At which biaxial strain in the (11-20) plane does the minimum direct gap of LiO (P6_3/mmc) come to 2.26 eV, within 0.01 eV? This was determined from AM05 calculations performed in Quantum ESPRESSO. Runs are available at -3, -1.5, 0, +1.5 and +3 % and at no other settings.

The search started at 0 %, where the value obtained was 2.13 eV. The result lies below the target. To establish the trend, a second point was calculated at +1.5 %, giving 2.06 eV. The last two results, joined by a straight line, point to about −2.8 %. A calculation at the nearest available setting, −3 %, gave 2.26 eV. With this value inside the tolerance, the search was concluded.